**Finding a crystal with a given formation energy among crystals that contain zirconium**

This study searches among 12 crystals that contain zirconium for one with a formation energy of -0.586 eV/atom, to within 0.100 eV/atom, calculating candidates one by one with PBEsol in VASP.

For each candidate, the volume per atom has been computed before. The following table lists these values.

```
candidate,structure,volume per atom (Å³)
Zr2TiTaSi4,Pmmm,16.11
ZrHf2NbO8,Pmm2,10.74
Zr2AlBiTe2,P-4m2,23.15
Zr2ZnPd,Heusler,18.12
ZrV3Si2Ge2,Pm,14.65
Zr3HfO8,P-43m,10.94
ZrMo2CN2,I4/mmm,10.73
Ba2Zr2Ni3O8,I4/mmm,13.57
ZrInNi4,F-43m,13.27
ZrSiSe,P4/nmm,17.98
Zr3SiO4,Imm2,12.42
Zr2CO,P6_3/mmc,12.55
```

Earlier results for crystals that contain zirconium show that those with a larger volume per atom mostly have a higher formation energy. This trend guides the choice of the next candidate. The first calculation, for Zr2CO, yields a formation energy of -1.865 eV/atom. The value is below the target. The next candidate therefore has a larger volume per atom: Zr2TiTaSi4, at 16.11 Å³, gives -0.531 eV/atom. Its result matches the target of -0.586 eV/atom within the tolerance, so the search stops after two runs with this crystal.